Adjusting biaxial strain in the (010) plane to reach a target volume per atom for ZrNiSi2 (Pmn2_1)

Which biaxial strain in the (010) plane gives ZrNiSi2 (Pmn2_1) a volume per atom of 13.852 Å³, within 0.010 Å³? Each run is a PBEsol calculation in Quantum ESPRESSO. The available settings are -1.5, -1, -0.5 and 0 %, and no runs can be made at other values.

Run 1 at 0 % yields 14.036 Å³. The last result is too high, and stretching a crystal usually gives it more volume. The next run therefore uses -1 % and gives 13.908 Å³. A straight line through the last two runs reaches the target at about -1.44 %. Nearest available setting: -1.5 %, giving 13.845 Å³. That lies close enough to the target of 13.852 Å³, and the search stops here after three runs.